The aim was a band gap of 1.758 eV for PtSeS (single layer), within 0.100 eV, by adjusting the share of S replaced by Te. All runs were GLLB-SC calculations in GPAW. I should mention that the crystal structures were relaxed beforehand with PBEsol, not with the method used here. I should mention that I'm limited to 0, 25, 50, 75 and 100 %, and runs at any other setting aren't possible.

I started at 75 %, which gave 1.483 eV.
That is below the target. To see which way the value moves, a second run was needed, and at 50 % it gave 1.486 eV.
The change was in the right direction, only too small. The next run, further on at 25 %, gave 1.971 eV.
None of the available settings gets within the tolerance. The target of 1.758 eV sits between the results for 25 % and 50 %, adjacent settings, and the better of them is 25 % with 1.971 eV. A linear interpolation suggests the target would be reached at about 36 %.